We look for the strain along [010] under uniaxial stress that gives HfMo2N3 (C2/m) a transverse strain of −0.197 %, within 0.040 %. Each run is a PET-OMat-S calculation in UPET 0.3.1. Runs were possible at a fixed set of settings only. These were -1.6, -0.8, +0.8 and +1.6 %.

We start at +1.6 %. The result is −0.372 %.

The current value is too low. Here the physics helps, since a crystal that is stretched in one direction usually shrinks across it. The next setting is therefore −0.8 %. It gives 0.197 %.

A linear estimate from the last two results points to about +0.86 %. We run the closest setting, +0.8 %, and get −0.183 %.

That is within the tolerance, and the search ends.